With optB88-vdW in SIESTA, 10 crystals of four elements are calculated one at a time until a formation energy within 0.09 eV/atom of -0.59 eV/atom is found. For each candidate, the volume per atom is already available from previous calculations, as follows.

| candidate | structure | volume per atom (Å³) |
|---|---|---|
| CaRu2PbO6 | I-42m | 12.19 |
| KLaHf2O6 | Pmm2 | 14.01 |
| Cu2HgSnSe4 | I-42m | 26.17 |
| ZrNbPb2O6 | Pmm2 | 14.25 |
| GaSbTeSe2 | Cm | 27.71 |
| GaAsTeSe2 | Cm | 25.79 |
| GeBiSbTe4 | Cm | 33.06 |
| Na2LiBi3S6 | C2/m | 23.75 |
| NiPdRuSi6 | Imm2 | 15.29 |
| Mn2CdHgS4 | P3m1 | 24.23 |

The choice is guided by earlier results for crystals of four elements: in most of them, a larger volume per atom is accompanied by a higher formation energy.

First to be calculated is Cu2HgSnSe4, with -0.25 eV/atom.

Since the value lies above the target, Mn2CdHgS4 is chosen for its smaller volume per atom of 24.23 Å³. Its result is -0.62 eV/atom.

Mn2CdHgS4 meets the target of -0.59 eV/atom with -0.62 eV/atom, after two runs.